Of 12 crystals of space group Cm that contain sulfur, I want the one whose effective electron mass is 0.251 mₑ, within 0.010 mₑ. Calculations with PBEsol in VASP are done for one candidate at a time. Earlier calculations already give the band gap for every candidate. These values are collected in the following table.

| candidate | band gap (eV) |
|---|---|
| Mg5Zn3Se4S4 | 1.808 |
| Ag2HgSiTe3S | 0.313 |
| Zn2Cd9HgS12 | 1.002 |
| Cd5HgSeS5 | 0.614 |
| Cd6TeSe3S2 | 0.557 |
| NaLi3S6 | 0.887 |
| Cd5PbTeSe3S2 | 0.647 |
| Al2Se2S | 1.214 |
| MgCd5SeS5 | 1.198 |
| Mg5SeS4 | 2.852 |
| Cd4Te3S | 0.337 |
| Mg7ZnTeSeS6 | 1.502 |

For crystals of space group Cm that contain sulfur, those whose band gap is larger have mostly had an effective electron mass that is larger as well, according to earlier results. That guides which candidate comes next.

The calculation for Al2Se2S, the first candidate, gives 0.378 mₑ. The result is above the target. I turn to a crystal with a smaller band gap, Cd4Te3S (0.337 eV), which gives 0.057 mₑ. A linear estimate from the last two results gives a band gap of about 0.867 eV. The closest remaining candidate is NaLi3S6 (0.887 eV). Its result is 0.383 mₑ. A straight line through the last two results puts the target at a band gap of about 0.664 eV. Of those left, Cd5PbTeSe3S2 comes nearest (0.647 eV). It gives 0.244 mₑ. The search is complete after four runs, since this crystal is the one that was looked for.